We look for a crystal among 16 crystals of space group P-3m1 that contain niobium with a volume per atom of 26.1 Å³. A result within 0.7 Å³ counts. Each candidate is calculated on its own with PBE in VASP. The table below gives the known mean atomic mass of every candidate.

```
candidate	mean atomic mass (u)
ZrNb2C3	52.2
SmNb	121.6
NbC7	22.1
Nb2PdSe4	86.9
KNb2W2	118.5
Nb2WS2	86.8
Nb2N	66.6
NbAg4	104.9
Y3NbO2	65.3
NbOs2Te3	142.7
Nb2H3	37.8
NbWS4	67.5
ZrNb2N3	53.2
NbMo3Te8	116.8
NbTe7	123.3
Nb2Si2O	51.6
```

I used a trend from earlier results for crystals of space group P-3m1 that contain niobium. In these, a higher mean atomic mass mostly comes with a larger volume per atom.

1. Our first candidate is ZrNb2N3, with a calculated volume per atom of 11.2 Å³.
2. The result is below the target. The next candidate should have a higher mean atomic mass. We choose NbTe7, at 123.3 u. It gives 37.6 Å³.
3. From the last two results, a straight line suggests a mean atomic mass near 92.8 u. We take Nb2PdSe4, whose mean atomic mass is 86.9 u. The result is 21.2 Å³.
4. We draw a straight line through the last two results. It meets the target at a mean atomic mass of about 97.8 u. The nearest remaining crystal is NbAg4 (104.9 u). Its result is 17.8 Å³.
5. For NbAg4, the result went the wrong way. The rule of thumb does not hold here. The mean atomic mass alone does not decide the result. The search goes on. Since the result is too low, we look for a higher mean atomic mass. SmNb has 121.6 u. Its result is 25.6 Å³.

This result is within the tolerance, so the search is over. This is the crystal we wanted.